### Strain along [001] under uniaxial stress needed to reach a target band gap for Ta2O5 (Cmmm)

At which strain along [001] under uniaxial stress does the band gap of Ta2O5 (Cmmm) reach 2.064 eV, within 0.009 eV? Calculations with PBE in VASP answer this. Runs are possible only at -1.5, 0, +1.5 and +3 %.

The search begins at 0 %, with a result of 2.188 eV. That is too high, and one run does not show which way to go, so a second run follows at +3 %. It gives 2.062 eV. This falls within the tolerance, so the search for 2.064 eV ends with two runs. Exactly 2.064 eV would correspond, by interpolation, to about +2.95 %.